**On the biaxial strain in the (0001) plane required for a given volume per atom of SrZrAg2Sn2 (R3m)**

The task is to find the biaxial strain in the (0001) plane at which the volume per atom of SrZrAg2Sn2 (R3m) reaches 24.72 Å³, within 0.04 Å³. This is answered by calculations with PBEsol in VASP. A run may be performed at each of the settings -1.6, -0.8, 0, +0.8 and +1.6 %, but at no other setting.

The search begins at 0 %, where the result is 24.93 Å³.

It is known that stretching a crystal usually gives it more volume. As the value so far is too high, the next setting lies on the side this indicates, and the run at -0.8 % gives 24.75 Å³.

This result is acceptable within the tolerance, which ends the search.